We want to find the biaxial strain in the (0001) plane at which CoNi5O6 (P-3m1) has a mean nearest-neighbour distance of 2.0731 Å, give or take 0.0009 Å. To find it, we run PBEsol calculations in GPAW. The available settings are limited to -1.2, 0, +1.2 and +2.4 %.

The first run, at 0 %, gives 2.0615 Å.
Our current value is too low, and stretching a crystal usually moves its atoms apart. The search therefore moves to +1.2 %, which gives 2.0672 Å.
A linear estimate from the last two runs points to about +2.4 %. The nearest setting we can use is +2.4 %, and it gives 2.0735 Å.
The result is close enough to the target, so we are done after three runs.